The density of 9 crystals that contain yttrium is calculated one by one with CHGNet 0.3.0 in the chgnet package until one comes within 0.200 g/cm³ of 4.015 g/cm³. For every candidate, the mean atomic mass is known in advance. The values are as follows.

| candidate | structure | mean atomic mass (u) |
|---|---|---|
| YRh2 | cubic Laves | 98 |
| YScO3 | cubic perovskite | 36 |
| Y2O3 | P-42_1c | 45 |
| YAs | rock salt | 82 |
| YO | zinc blende | 52 |
| Y2Sc2AlIn3N8 | P2 | 47 |
| YScGa2O6 | P-3m1 | 37 |
| YSc2N3 | I4/mmm | 37 |
| Y2Re4SiGeC2 | Amm2 | 105 |

The search is guided by earlier results for crystals that contain yttrium, in which those with a higher mean atomic mass mostly also have a higher density.

1. For the first candidate, YAs, the calculated density is 5.495 g/cm³.
2. This is above the target, and YO is chosen next for its lower mean atomic mass of 52 u. It yields 4.820 g/cm³.
3. With the value too high, a candidate with a lower mean atomic mass follows. Y2O3, whose mean atomic mass is 45 u, gives 4.024 g/cm³.

The search ends here, as this crystal is the one that was looked for.